At which biaxial strain in the (0001) plane does the volume per atom of SiPbP2 (R3m) reach 26.13 Å³, within 0.07 Å³? I answer this with PBE+D3(BJ) calculations in ABINIT 10.8.3. I could only run the calculations at -1.6, -0.8, 0, +0.8 and +1.6 %.

The first run, at 0 %, gives 25.46 Å³. The last result was too low. Since stretching a crystal usually gives it more volume, the target lies toward +0.8 %, and that run gave 25.80 Å³. From a straight line through the last two points, the target should lie at about +1.58 %. The closest setting I can use is +1.6 %, and it gives 26.14 Å³. It meets the target of 26.13 Å³ within the tolerance, so I made no further runs.